**Finding the biaxial strain in the (001) plane that gives ZnIn2Se4 (I-4) the volume per atom we want**

We want to find the biaxial strain in the (001) plane at which ZnIn2Se4 (I-4) has a volume per atom of 27.783 Å³, give or take 0.060 Å³. To get there, we run PBE in the unnamed plane-wave code. The runs are limited to -2, -1, 0, +1 and +2 %, with nothing in between.

The first run, at 0 %, gives 28.374 Å³.

So far the result is too high. The physics helps here: stretching a crystal usually gives it more volume. Following that, we pick -1 %, which comes out at 28.074 Å³.

If you draw a straight line through the last two points, it reaches the target near -2.0 %. So we go to -2 %, the closest available, and get 27.766 Å³.

That lands inside the tolerance around the target of 27.783 Å³, so we stop.